# Locating the strain along [001] under uniaxial stress at which Si3GeSn2N8 (Pm) attains a given band gap

Using VASP with mBJ, we determine the strain along [001] under uniaxial stress at which the band gap of Si3GeSn2N8 (Pm) comes to 2.867 eV, allowing a tolerance of 0.004 eV. Prior to these calculations, the structures were relaxed with r2SCAN. Runs are limited to -2.4, -1.2, 0, +1.2 and +2.4 %, and no intermediate settings are available.

At 0 %, the starting point, the result is 2.838 eV. As the result is too low and the direction of change is not yet known, a second calculation follows at +1.2 %. It yields 2.856 eV. A linear estimate from the last two results places the target near +1.9 %. We therefore run at +2.4 %, the closest available setting, and obtain 2.865 eV. The deviation from the target is now within the tolerance. In all, three runs were made.

For reference, every run discussed so far is summarised below, in the order in which it was made.

| strain (%) | band gap (eV) |
|---|---|
| 0 | 2.838 |
| 1.2 | 2.856 |
| 2.4 | 2.865 |